# Which of the crystals that contain hafnium has the wanted minimum direct gap

The task was to find a crystal with a minimum direct gap of 1.38 eV, within 0.04 eV, among 8 crystals that contain hafnium. Calculations used SCAN in VASP, one crystal after another. A prior relaxation with PBE+D3(BJ) supplied the crystal structures.

The mean atomic mass did not need calculating. It was known for all candidates, as follows.

```json
[
  {"candidate": "HfPtSe4 (P2/m)", "mean atomic mass (u)": 115},
  {"candidate": "HfSn3Se8 (P-3m1)", "mean atomic mass (u)": 97},
  {"candidate": "HfS2 (CdI2 type)", "mean atomic mass (u)": 81},
  {"candidate": "HfSeS (P2/m)", "mean atomic mass (u)": 97},
  {"candidate": "HfSnSe2S2 (P-3m1)", "mean atomic mass (u)": 87},
  {"candidate": "ZrHf2S6 (C2/m)", "mean atomic mass (u)": 71},
  {"candidate": "HfSeS (P-3m1)", "mean atomic mass (u)": 97},
  {"candidate": "Hf2P3I3 (Pm)", "mean atomic mass (u)": 104}
]
```

The choice followed earlier results for crystals that contain hafnium. In these, the minimum direct gap was mostly smaller where the mean atomic mass was higher.

HfSeS (P2/m) was calculated first. The minimum direct gap was 0.93 eV. The result was below the target. We chose HfSnSe2S2, whose mean atomic mass was lower at 87 u. It gave 1.39 eV. That result lay within the tolerance. This was the crystal looked for, found after two runs.